One by one, 10 crystals of four elements are calculated with PBEsol in the unnamed code, with the goal of finding a Debye temperature of 154 K within 20 K. Earlier calculations provide the volume per atom for all of the candidates, summarised in the table that follows.

| candidate | structure | volume per atom (Å³) |
|---|---|---|
| YScAg2S4 | Cmm2 | 19.7 |
| Mg3ZnCd2Te6 | P31m | 32.7 |
| MnAlFeAu | F-43m | 13.5 |
| ZrNb2VN4 | P3m1 | 10.2 |
| Sc4Au4GeSn3 | P-43m | 21.5 |
| K4I2BrCl | I4/mmm | 33.5 |
| VMoSiC | P3m1 | 11.7 |
| ScTaMnCo | P4mm | 14.3 |
| AlIn3BiAs3 | Amm2 | 29.0 |
| HfTi2TaN4 | I-4m2 | 10.2 |

Earlier results for crystals of four elements show that those with a larger volume per atom mostly have a lower Debye temperature. This trend guides the choice among the candidates.

The first candidate is MnAlFeAu, and its Debye temperature comes out as 332 K. This is too high, so a crystal with a larger volume per atom is chosen next: Sc4Au4GeSn3, with a volume per atom of 21.5 Å³. It gives 278 K. Since the value is too high, we move to a crystal with a larger volume per atom, namely AlIn3BiAs3 at 29.0 Å³. Its result is 208 K. As the value is too high, the next candidate should have a larger volume per atom. For Mg3ZnCd2Te6, with 32.7 Å³, the calculation gives 175 K. Being above the target, this result leads us to K4I2BrCl, which has a larger volume per atom of 33.5 Å³. The calculation returns 166 K. That crystal meets the target within the tolerance, so the search concludes here, having taken five runs.